# Finding a crystal with a target band gap among crystals of space group I-42d that contain oxygen

To find which of 8 crystals of space group I-42d that contain oxygen has a band gap of 5.6 eV, within 0.2 eV, we run PBE calculations in CP2K on one candidate at a time. For guidance we use the mean atomic mass, which is known for all candidates:

| candidate | mean atomic mass (u) |
|---|---|
| LiBO2 | 12 |
| ZrHf3O8 | 63 |
| GaAgO2 | 52 |
| SiO2 | 20 |
| RbPH2O4 | 23 |
| AgBO2 | 38 |
| CuBO2 | 27 |
| SnO2 | 50 |

Earlier results for crystals of space group I-42d that contain oxygen show that those with a higher mean atomic mass mostly have a smaller band gap. We use this to guide the choice.

Starting with LiBO2, we get a band gap of 7.4 eV. This lies above the target. A crystal with a higher mean atomic mass comes next, namely RbPH2O4 (23 u), and the result is 5.4 eV. That matches 5.6 eV closely enough, and we have found our crystal.